# Hf2SiC (R-3m) and shear strain between [11-20] and [0001]: a step-by-step search for a wanted mean nearest-neighbour distance

This search asks which shear strain between [11-20] and [0001] gives Hf2SiC (R-3m) a mean nearest-neighbour distance of 2.375 Å, with a tolerance of 0.001 Å. The answer comes from a series of calculations with PET-OMAD-S in UPET 0.3.1. Only 0, +1.12, +2.25 and +3.38 % are available as settings for the runs, and any answer must be chosen from among them.

We begin with a first run at 0 %, which gives 2.396 Å.
Since the first run sat at the edge of the available settings and its value was too high, all remaining candidates lie on one side. Of these, +2.25 % comes next, and it gives 2.382 Å.
Using a straight line through the last two points, we estimate that the target lies at about +3.4 %. The run at +3.38 %, the nearest available setting, yields 2.375 Å.
The result lies within the tolerance, which means the search is finished. Reaching 2.375 Å took three runs.